From a set of 11 crystals of space group R-3m, a crystal with an effective electron mass of 0.26 mₑ is sought, with a tolerance of 0.02 mₑ. The effective electron mass is computed for one candidate at a time using SCAN in VASP 6.6.1. For all candidates, the band gap has already been calculated. The values are collected below.

| candidate | band gap (eV) |
|---|---|
| YAlN2 | 1.062 |
| CuScO2 | 2.493 |
| InAlN2 | 2.423 |
| GaCuO2 | 1.243 |
| InCuO2 | 0.665 |
| Mg6Sb3As | 0.471 |
| YInN2 | 2.045 |
| ScAuO2 | 2.033 |
| AlCuO2 | 2.252 |
| ZrHfO4 | 3.965 |
| CaCN2 | 3.888 |

The selection of candidates is guided by earlier results for crystals of space group R-3m, in which a larger band gap mostly goes with a larger effective electron mass. Starting with CuScO2, the result obtained is 0.69 mₑ. The target has been exceeded, which calls for a smaller band gap. The next candidate is Mg6Sb3As, with 0.471 eV, and the result is 0.26 mₑ. This crystal is therefore the one sought, and the search ends after two runs.